### Search over pressure for the target maximum zone-centre phonon frequency without LO shift of BaO (rock salt)

For BaO (rock salt), we vary the pressure and calculate the maximum zone-centre phonon frequency without LO shift with rigid-ion Morse in LAMMPS 22 Jul 2025 until it meets 291.33 cm⁻¹, within 2.00 cm⁻¹. We can run calculations only at 0, 1, 2 and 4 GPa.

Starting at 0 GPa, the calculation gives 272.58 cm⁻¹. The opening run at the extreme setting falls short of the target. This leaves settings on one side only, and 1 GPa comes next, with a result of 281.87 cm⁻¹. The last two runs, joined by a straight line, point to roughly 2.0 GPa. At 2 GPa, the nearest available setting, the result is 290.58 cm⁻¹. This value falls within the tolerance, and the search concludes.